## Matching a set value of effective electron mass in a screen of crystals that contain hafnium

Among 15 crystals that contain hafnium, one with an effective electron mass of 0.80 mₑ, within 0.03 mₑ, was sought. The effective electron mass was calculated for one candidate at a time with CP2K 2026.2 at the PBE level. All structures had been relaxed previously, using LDA. From earlier calculations, the following values of band gap are available for the candidates.

\begin{tabular}{lr}
\hline
candidate & band gap (eV) \\
\hline
Zr3HfTe2S2O4 (P1) & 1.504 \\
Sr2ZrHfS5O (Cm) & 0.622 \\
ZrHf3Pb4S12 (Pm) & 0.978 \\
Ba3ZrHf2O9 (P4/mmm) & 3.471 \\
CaHfO2F2 (R3m) & 5.641 \\
HfTi3O8 (C222) & 2.316 \\
Sr2HfPbO6 (Amm2) & 1.336 \\
SrCaHf2O6 (Amm2) & 3.998 \\
ZrHf3Te2S2O4 (P1) & 1.741 \\
HfSiGeSnO8 (I-4m2) & 2.552 \\
Sr2ZrHfS4O2 (C2/m) & 0.929 \\
Sr2HfPbO6 (I4/m) & 2.811 \\
SrHf2PbO6 (Amm2) & 3.733 \\
Hf3GeSn4N8 (Pm) & 1.295 \\
BaSrHf2O6 (Fm-3m) & 3.857 \\
\hline
\end{tabular}

Among crystals that contain hafnium, a larger band gap has mostly been found together with a larger effective electron mass in earlier results. The choice of the next candidate is guided by this. A first calculation for Sr2HfPbO6 (I4/m) gave 0.42 mₑ. The value falls short of the target. Accordingly, Ba3ZrHf2O9, whose band gap is larger at 3.471 eV, was calculated next and yielded 0.50 mₑ. A result below the target was obtained, so SrCaHf2O6 was selected, having a larger band gap of 3.998 eV. The calculation gave 0.78 mₑ. This crystal meets the tolerance and is recorded as the result of the search, which required three runs.